## Finding the share of In replaced by Ga that brings InP (zinc blende) to a chosen band gap

To find where the band gap of InP (zinc blende) comes to 1.306 eV, within 0.050 eV, we vary the share of In replaced by Ga and calculate each setting with HSE06@PBE in GPAW. The structures come from an earlier relaxation with PBEsol. Each candidate setting must come from this list: 0, 25, 50, 75 and 100 %.

A first calculation at 100 % yields 2.225 eV. The search starts at an extreme setting, and the value there is too high. That leaves only one direction to go. Setting 50 % comes next and yields 1.726 eV. Fitting a straight line to the last two runs, we expect the target at about 8 %. The run at 0 %, the nearest setting, returns 1.318 eV. This one is within the tolerance, and the search finishes.